This entry seeks a crystal with an estimated Vickers hardness of 4.4 GPa, within 0.3 GPa, among 13 crystals that contain indium. Each candidate is calculated in turn with PBEsol, using VASP. The table below lists the formation energy for each candidate, taken from earlier calculations.

<table>
<tr><th>candidate</th><th>structure</th><th>formation energy (eV/atom)</th></tr>
<tr><td>AlGa2InP4</td><td>P-4m2</td><td>-0.379</td></tr>
<tr><td>Ga3In2N5</td><td>R3m</td><td>-0.307</td></tr>
<tr><td>Ga3InAs4</td><td>P-43m</td><td>-0.268</td></tr>
<tr><td>In2SbP</td><td>P-4m2</td><td>-0.087</td></tr>
<tr><td>In3SbP2</td><td>I-4m2</td><td>-0.114</td></tr>
<tr><td>InBAs2</td><td>R3m</td><td>0.267</td></tr>
<tr><td>Ga3InP4</td><td>P-4m2</td><td>-0.335</td></tr>
<tr><td>AlIn2Sb3</td><td>I-4m2</td><td>-0.077</td></tr>
<tr><td>In3AsPN</td><td>Imm2</td><td>0.001</td></tr>
<tr><td>Al3In2As3P2</td><td>Imm2</td><td>-0.354</td></tr>
<tr><td>Al2In3SbAs4</td><td>Cm</td><td>-0.227</td></tr>
<tr><td>AlGaIn3P5</td><td>Imm2</td><td>-0.299</td></tr>
<tr><td>Ga2InN3</td><td>I-4m2</td><td>-0.380</td></tr>
</table>

For crystals that contain indium, earlier calculations indicate that the estimated Vickers hardness is mostly lower where the formation energy is higher. The selection of candidates follows this trend.

The first candidate is AlGa2InP4, with an estimated Vickers hardness of 6.7 GPa. With the result above the target, Al2In3SbAs4 follows, having a formation energy of -0.227 eV/atom, which is higher. Its result is 4.4 GPa. This crystal meets the target within the tolerance and is the one sought, found after two runs.